## Candidates for a given Young's modulus among crystals of four elements

Among 10 crystals of four elements, a crystal with a Young's modulus of 62 GPa, within 3 GPa, is sought. Candidates are calculated one after the other with PET-OMAD-S in UPET 0.3.1. Below, the candidates are listed together with their mean nearest-neighbour distance, known from earlier calculations.

```
candidate    structure  mean nearest-neighbour distance (Å)
GePb4TeSe4         R3m                                 2.98
Zn8Te4Se3S       I-4m2                                 2.47
BeCd2SeS2         Imm2                                 2.36
MgZn8CdSe10         Pm                                 2.45
AlGaAsN         P222_1                                 2.10
TlBiTeSe          C2/m                                 3.05
Nb2V2CN3          P4mm                                 2.07
Ga8SbP5N2          R3m                                 2.22
Li4MgZn3As4      P-43m                                 2.56
YMg2AsC           P4mm                                 2.36
```

For crystals of four elements, it is known from earlier results that a larger mean nearest-neighbour distance mostly goes with a lower Young's modulus. Candidates are chosen with this in mind. A first calculation was made for Ga8SbP5N2, giving 97 GPa. That is too high, so the next candidate should have a larger mean nearest-neighbour distance: BeCd2SeS2, with a mean nearest-neighbour distance of 2.36 Å. It gives 64 GPa. This is the crystal that was looked for, and no further candidates are examined. In total, two runs were required.